Target: strain normal to the plane of WSeS (Cm) at 0.45 % ± 0.10 %. Variable: biaxial strain in the (001) plane. Method PET-OMAD-S+D3(BJ), program UPET 0.3.1. Runs are available only at -2, -1, +1 and +2 %.

At +2 %: -1.00 %.

Value so far is too low. Since a crystal that is stretched in a plane usually gets thinner across it, the next setting is -1 %, which gives 0.51 %. That meets the tolerance. No further runs needed.